The aim is to identify, among 11 crystals that contain molybdenum, a crystal with a formation energy of -0.7115 eV/atom within 0.0200 eV/atom, calculating the formation energy of one candidate after another with AM05 in VASP. The candidates are listed below together with their known mean atomic mass.

```
candidate     structure  mean atomic mass (u)
WMoSiC             P3m1                    80
Ti2MoSiC2         P-6m2                    41
W5Mo3               R32                   151
MoSi2            P6_222                    51
Ta2Mo2Si5Ge3       Amm2                    76
AlNiRuMo           P4mm                    71
TaWMo              P3m1                   154
Ta3NbWMo3          Cmm2                   138
Nb2Mo2Si5Ge3       Amm2                    61
Ti2Mo2Si5Ge3       Amm2                    54
TaMoSi            P-62m                   102
```

Earlier results for crystals that contain molybdenum point to a tendency for the formation energy to be higher when the mean atomic mass is higher, and the search makes use of this.

1. The crystal WMoSiC comes first, and its formation energy turns out to be -0.1205 eV/atom.
2. The value is too high, which points to a lower mean atomic mass. The next choice, Ti2MoSiC2 at 41 u, yields -0.7062 eV/atom.

With this the result falls inside the tolerance, which identifies the crystal that was looked for.